### Finding the pressure that gives In2Cu (CdI2 type) the wanted volume per atom

At which pressure does In2Cu (CdI2 type) have a volume per atom of 19.42 Å³? We accept a deviation of 0.06 Å³. The calculations use PBEsol in the unnamed plane-wave code. Only the settings 0, 1, 2 and 4 GPa can be used for the runs.

The search starts at 0 GPa, with a result of 20.05 Å³. The value so far is too high. Since pressure lowers the volume per atom, we move to 1 GPa. It gives 19.74 Å³. From the last two runs, a straight line points to about 2.0 GPa. We use 2 GPa, the nearest available setting. The result is 19.44 Å³. That meets the target of 19.42 Å³. No more runs are needed.